For KNaAl2Ge2 (P4mm), we search for the pressure that gives a minimum optical phonon frequency of 76.6 cm⁻¹, within 0.3 cm⁻¹, using PBEsol as implemented in VASP. We compute this quantity only at 0, 2, 4, 6 and 8 GPa.

At 0 GPa, the calculation yields 69.1 cm⁻¹. Because the first run sits at an extreme setting and its value falls short of the target, every remaining candidate lies on one side. The next run uses 2 GPa and yields 75.6 cm⁻¹. The last step goes the right way but not far enough, so we continue to 6 GPa, which gives 77.3 cm⁻¹. From a linear estimate, the target lies at about 4.4 GPa. The nearest setting we can use is 4 GPa, and it yields 76.5 cm⁻¹. This result lies within the tolerance, and the search ends.